Runs with PBEsol in Quantum ESPRESSO determine at which pressure the Young's modulus of RuSe2 (Pa-3) comes to 262 GPa, within 1 GPa. No settings other than 0, 1.5, 3, 4.5 and 6 GPa are available for runs.

The search starts at 0 GPa, with a result of 256 GPa.
Run one, at the limit of the range, gave too low a value, which leaves the settings on one side. Of these, 3 GPa is next and yields 267 GPa.
Taking the last two runs as a straight line, the target falls at about 1.6 GPa. The closest setting available, 1.5 GPa, yields 262 GPa.
The target is met at 1.5 GPa with 262 GPa, after three runs.